Runs with PBE in the unnamed plane-wave code are made on 8 crystals of three elements, one candidate at a time, to find one with an elastic constant C44 of 19.5 GPa to within 2.0 GPa. The table below gives the volume per atom of every candidate, taken from earlier calculations.

| candidate | volume per atom (Å³) |
|---|---|
| Al5GaN6 (P31m) | 10.8 |
| GePbC2 (P3m1) | 15.4 |
| ZnSiAs2 (I-42d) | 22.2 |
| LaZn3Si2 (P6/mmm) | 18.5 |
| MgZnTe2 (P4/mmm) | 25.5 |
| Cs5Ca2As3 (I4/mmm) | 40.2 |
| BaEuSi4 (P-3m1) | 23.1 |
| YGaN2 (P-4m2) | 15.0 |

The choice is steered by earlier results for crystals of three elements, in which volume per atom and elastic constant C44 mostly move in opposite directions, a larger volume per atom going with a lower elastic constant C44. The first candidate is GePbC2, and its elastic constant C44 comes out as 70.3 GPa. Too high. Moving to a larger volume per atom, we try BaEuSi4 (23.1 Å³), which gives 52.3 GPa. Linear estimate from the last two results: a volume per atom of about 37.1 Å³. The closest remaining candidate is Cs5Ca2As3, at 40.2 Å³, which gives 7.9 GPa. That is too low, so a crystal with a smaller volume per atom is next: MgZnTe2, whose volume per atom is 25.5 Å³. It gives 18.2 GPa. That matches the target of 19.5 GPa. Search closed after four runs.